I search for the strain along [100] under uniaxial stress at which the density of WMoN2 (Pmm2) comes to 12.68 g/cm³, accepting a deviation of 0.01 g/cm³. Each run is an r2SCAN calculation in VASP. The settings available to me are -2, -1, 0, +1 and +2 %, and nothing in between.

My first calculation is at 0 %, and the result is 12.53 g/cm³. The result is too low. I know that stretching a crystal usually lowers its density, so the next setting is -2 %. It gives 12.68 g/cm³. I am now within the tolerance of the target and stop after two runs.